Aim of this series: the biaxial strain in the (0001) plane giving Si6Ge5C (P3m1) a density of 3.516 g/cm³ within 0.006 g/cm³, found from runs with GFN1-xTB in tblite 0.8.0. Runs were possible only at -0.8, 0, +0.8 and +1.6 %.

The first run, at 0 %, gave 3.592 g/cm³. Result too high. Because stretching a crystal usually lowers its density, the search moved to +0.8 %, which returned 3.555 g/cm³. The last two results, joined by a straight line, put the target near +1.64 %. The next run was at +1.6 %, the closest available, and gave 3.518 g/cm³. This result was close enough to the target of 3.516 g/cm³, within the tolerance, and the search was finished.